At what share of O replaced by S does the Debye temperature of BPO4 (I-4) come to 611 K, within 10 K? Calculations with PBEsol in VASP will settle this. The calculations are limited to a fixed set of settings, namely 25, 50, 75 and 100 %, and no values in between are available.

Starting at 50 %, we find 545 K.

The result lies below the target, and one run alone does not tell us the direction. At 25 % we get 612 K. That lies within the tolerance of the target, so the search ends here.